Calculations with HSE06+BSE in VASP, done for one candidate at a time, are used to find which of 9 crystals that contain hydrogen has a refractive index at 589 nm with excitons of 1.708, within 0.010. Structural relaxation preceded the calculations and was done with rVV10. Known values of mean atomic mass for all candidates:

```
candidate  structure  mean atomic mass (u)
H3CCl         P2_1/c                  10.1
SnH9C3I       P2_1/m                  20.8
PbH9C3I       P2_1/m                  27.1
H3CI          P2_1/c                  28.4
H4CN2O      P2_12_12                   7.5
GeH9C3I       P2_1/m                  17.5
H3CF          P2_1/c                   6.8
H4CSN2      P2_12_12                   9.5
H3CBr         P2_1/c                  19.0
```

Since earlier results for crystals that contain hydrogen show a higher refractive index at 589 nm with excitons mostly where the mean atomic mass is higher, the candidates are chosen with this in mind.

1. Starting with H4CSN2, the calculation gives 1.966.
2. Too high. Moving to a lower mean atomic mass, the next choice is H3CF (6.8 u), which yields 1.475.
3. Next is H4CN2O, with a mean atomic mass of 7.5 u, closest among the remaining candidates to the estimate of 8.1 u from a straight line through the last two results. It gives 1.706.

That is close enough to 1.708, so the search stops after three runs.